Problem: from 15 crystals of three elements, find a crystal with a volume per atom of 9.058 Å³ (tolerance 0.400 Å³). The volume per atom is computed with PBE in VASP for one candidate at a time. The search is guided by the mean atomic mass, which is known for all candidates:

| candidate | structure | mean atomic mass (u) |
|---|---|---|
| Pd4SiGe3 | Pm | 84.0 |
| La2ZnO4 | Cmce | 58.2 |
| TiAlAg | I4mm | 60.9 |
| B2SbN | R3m | 39.3 |
| NiCuPt2 | P-6m2 | 128.1 |
| Pt4SiGe | Pmmn | 146.8 |
| Dy2In3Co2 | Pnma | 112.5 |
| CoNi3Si2 | P-3m1 | 48.5 |
| GaInS3 | P6_3/mmc | 56.1 |
| Nb5FeSn2 | I4/mcm | 94.7 |
| Al3FeO6 | R3 | 23.3 |
| Mn3FeP8 | P2/m | 39.0 |
| V4Ni3P8 | P-4m2 | 41.8 |
| Lu2ScCd9 | P-3m1 | 117.2 |
| Cu3Ag3Sn2 | Pmm2 | 94.0 |

Among crystals of three elements, earlier results show a common trend: the higher the mean atomic mass, the larger the volume per atom, in most cases. This trend directs the search.

The calculation for CoNi3Si2, the first candidate, gives a volume per atom of 10.898 Å³.

The value is too high. Moving to a lower mean atomic mass, we calculate Al3FeO6, whose mean atomic mass is 23.3 u, and obtain 9.176 Å³.

The search ends here after two runs: this crystal meets the target.